Locating a required formation energy among crystals that contain hafnium

Among 12 crystals that contain hafnium, a crystal with a formation energy of −0.500 eV/atom, within 0.100 eV/atom, is sought. Candidates are calculated one after another with PBE, using VASP 6.6.1. The following table gives, for each candidate, the volume per atom taken from earlier calculations.

```
candidate    structure  volume per atom (Å³)
HfNi6Si6        P6/mmm                 12.31
ZrHfO4           P-4m2                 11.38
ZrHf4PC4           R3m                 13.66
Hf3V4Fe3Si6      P-62m                 14.47
Hf3TiSe8         P-4m2                 23.34
HfTaSi2           R-3m                 18.06
Hf3Ti6Fe4As   P6_3/mmc                 16.20
HfTiO4          P4/mmm                 10.19
Hf2FeRh5B2      P4/mbm                 13.44
HfGeSn2P4           Cm                 26.93
ZrHfSnO6          P3m1                 11.16
Mg2HfSiO6           R3                 10.23
```

Earlier results for crystals that contain hafnium show that those with a larger volume per atom mostly have a higher formation energy. This guides the choice of candidates.

Beginning with HfTaSi2, the calculation yields a formation energy of −0.318 eV/atom. To bring the result down, a candidate with a smaller volume per atom is needed. The next calculation is for Hf3Ti6Fe4As, with a volume per atom of 16.20 Å³, and gives −0.305 eV/atom. The result for Hf3Ti6Fe4As departs from the expected trend and lies further from the target. This indicates that the volume per atom alone does not govern the outcome. The search proceeds nonetheless. Because the result lies above the target, the choice falls on a crystal with a smaller volume per atom, namely Hf3V4Fe3Si6 (14.47 Å³). The calculated value is −0.459 eV/atom. This crystal is therefore the one sought, and the search ends here.